At which biaxial strain in the (0001) plane does the volume per atom of NbSi2B (R3m) come to 13.351 Å³, to within 0.020 Å³? We answer this question with PET-OMAD-S calculations in UPET. The search is restricted to the settings at which runs can be performed, namely -1.5, 0, +1.5 and +3 %.

At 0 %, the initial run gives 13.485 Å³.

As the value found so far is too high and stretching a crystal usually gives it more volume, the search continues with -1.5 %. The result at this setting is 13.341 Å³.

The result therefore meets the target within the tolerance. In total, two runs were needed.